## Matching a wanted formation energy among crystals of space group Im-3m

The goal is a crystal with a formation energy of −0.5620 eV/atom, within 0.1000 eV/atom, from a pool of 10 crystals of space group Im-3m. Calculations with PBE, run in CP2K, check the candidates one by one.

Each candidate's mean nearest-neighbour distance has been calculated before. The values are as follows.

```
candidate    mean nearest-neighbour distance (Å)
Tl4Pt                                     2.9255
Ba4Zr3TaO12                               2.2552
Al4RhIr3                                  2.6087
Ti4Co7Ge6                                 2.4704
GeAs3                                     2.7327
Ba4TiSn3O12                               2.2379
Ba3SrSn4O12                               2.2732
Al4Rh3Ir                                  2.6053
Ti3AlNi4                                  2.5849
Zr4Co7Ge6                                 2.5289
```

A pattern from earlier results for crystals of space group Im-3m helps here: those whose mean nearest-neighbour distance is larger mostly have a formation energy that is higher. We begin with Ti3AlNi4. Its formation energy comes out as −0.4219 eV/atom. The result lies above the target. We move to a crystal with a smaller mean nearest-neighbour distance, Zr4Co7Ge6 (2.5289 Å), and get −0.5439 eV/atom. That is close enough to the target to end the search, after two runs, with this crystal.